# Screening crystals of three elements for a given volume per atom

The aim was to find, among 12 crystals of three elements, a crystal whose volume per atom is 19.25 Å³ to within 0.80 Å³. Each candidate was calculated separately using LDA in CP2K 2026.2.

Each candidate's mean atomic mass, which was available beforehand, is given below.

| candidate | mean atomic mass (u) |
|---|---|
| ZnPbSe2 (P-4m2) | 108 |
| Cd2TeSe (I-42d) | 108 |
| LaNi2Sn2 (I4/mmm) | 99 |
| VCrO4 (Cmcm) | 28 |
| ZrHgS3 (R-3c) | 78 |
| ZrMoN2 (P-6m2) | 54 |
| BSbP2 (P-3m1) | 49 |
| Si2GeC (Cm) | 35 |
| Sb4Te3Se3 (C2/m) | 111 |
| CuBS2 (I-42d) | 35 |
| YGa5N6 (P3m1) | 43 |
| In4Bi3Sb (P-43m) | 151 |

As a guide, earlier results for crystals of three elements suggest that a higher mean atomic mass usually goes with a larger volume per atom, and candidates are chosen on that basis.

The first candidate is Si2GeC, with a calculated volume per atom of 14.62 Å³. That is too low, so the next candidate should have a higher mean atomic mass: ZrMoN2, at 54 u. It gave 10.53 Å³. The result for ZrMoN2 moved away from the target, against the rule of thumb, so the mean atomic mass is evidently not all that counts. Since the result is below the target, I chose a crystal with a higher mean atomic mass, namely LaNi2Sn2 (99 u), which gave 19.66 Å³. This crystal is accordingly the one that was being looked for, and no further candidates need to be examined.